Mean nearest-neighbour distance of BaTiSO2 (Pmm2) as a function of biaxial strain in the (010) plane

At which biaxial strain in the (010) plane does the mean nearest-neighbour distance of BaTiSO2 (Pmm2) come to 2.1705 Å, within 0.0009 Å? The question is addressed by calculations with MACE-MPA-0+D3(BJ), carried out in MACE. Because the runs were restricted to -2.4, -1.6, -0.8 and 0 %, intermediate settings are not considered here.

The search begins at 0 %, where the result is 2.1769 Å.

It is known that stretching a crystal usually moves its atoms apart. With the current value too high, the search therefore continues at -1.6 %, where the result is 2.1675 Å.

Drawing a straight line through the two most recent results puts the target near -1.09 %. The closest setting that can be used, -0.8 %, yields 2.1722 Å.

The target 2.1705 Å falls between the results for -1.6 % and -0.8 %, which are adjacent settings. Both miss the tolerance. Closest: -0.8 %, at 2.1722 Å. A straight line between the two results crosses the target near -1.09 %.

The following table collects every run described in this article, arranged in the sequence in which it was performed.

```
strain (%),mean nearest-neighbour distance (Å)
0,2.1769
-1.6,2.1675
-0.8,2.1722
```